At which share of Ti replaced by V does the density of TiS2 (rutile) come to 3.66 g/cm³, to within 0.03 g/cm³? We answer this question with PBEsol calculations in the unnamed code. The search is restricted to the settings at which runs can be performed, namely 0, 25, 50, 75 and 100 %.

A first calculation at 50 % gives a value of 3.54 g/cm³. The result lies below the target. To learn in which direction to move, we make a second run at 0 % and obtain 3.28 g/cm³.

A linear estimate from the last two results places the target near 73 %. We therefore run at 75 %, the nearest setting available, and obtain 3.67 g/cm³. This lies within the tolerance of the target, and the search ends here after three runs.